The pressure is sought at which BaSe (rock salt) has a mean nearest-neighbour distance of 3.152 Å within 0.006 Å. Each run is a PBEsol calculation in VASP 6.6.1. The accessible settings are limited to 0, 1.5, 3 and 6 GPa.

Starting at 0 GPa gives 3.275 Å. The value so far is too high. Since pressure usually brings the atoms closer together, the next setting is 1.5 GPa, which gives 3.238 Å. The last two runs, joined by a straight line, reach the target at about 5.0 GPa. The run at 6 GPa, the nearest setting, yields 3.152 Å. The target 3.152 Å is met within the tolerance, which ends the search after three runs.